For EuAl2Si2 (P-3m1), the biaxial strain in the (0001) plane is sought at which the mean nearest-neighbour distance equals 2.6287 Å to within 0.0020 Å. The runs use MACE-MPA-0 in MACE 0.3.16. Calculations can be done at 0, +1.2, +2.4 and +3.6 % and at no other setting.

A first calculation at +2.4 % yields 2.6692 Å.

It is known that stretching a crystal usually moves its atoms apart. With the current value too high, the search continues at +1.2 %, which yields 2.6491 Å.

A straight line through the two latest results crosses the target near 0.0 %. The closest available setting is 0 %, and it yields 2.6295 Å.

The result lies close enough to 2.6287 Å, so the search stops after three runs.